The task is to pick, from 8 aluminium-doped crystals, a crystal with a maximum gap near the Fermi level of 0.587 eV within 0.030 eV. We calculate the maximum gap near the Fermi level with r2SCAN+rVV10 in VASP, one candidate at a time. Earlier calculations give the distance to the site's neighbours for every candidate, as listed in the following table.

```
candidate,crystal structure,defect,mean distance to neighbours (Å)
SnPbTe2,Amm2,"Al-doped, cell of 24 atoms",2.80
BN,P-6m2,"Al-doped, cell of 36 atoms",1.74
SnSeS,P3m1,"Al-doped, cell of 24 atoms",2.49
HfSnS4,P-3m1,"Al-doped, cell of 24 atoms",2.45
SnSb2Te2Se2,R3m,"Al-doped, cell of 28 atoms",2.47
ZrSe2,CdI2 type,"Al-doped, cell of 27 atoms",2.59
Ge4Se3S,Pm,"Al-doped, cell of 32 atoms",2.46
Si3Ge4Sn,P-43m,"Al-doped, cell of 32 atoms",2.44
```

Earlier results help here. Among aluminium-doped crystals, those whose distance to the site's neighbours is larger mostly have a maximum gap near the Fermi level that is smaller, and this guides the choice. A first calculation for Al-doped HfSnS4 yields a maximum gap near the Fermi level of 1.139 eV. Since the result is too high, we move to Al-doped ZrSe2, whose distance to the site's neighbours of 2.59 Å is larger. Its result is 0.598 eV. It matches the target of 0.587 eV, and the search stops with this crystal.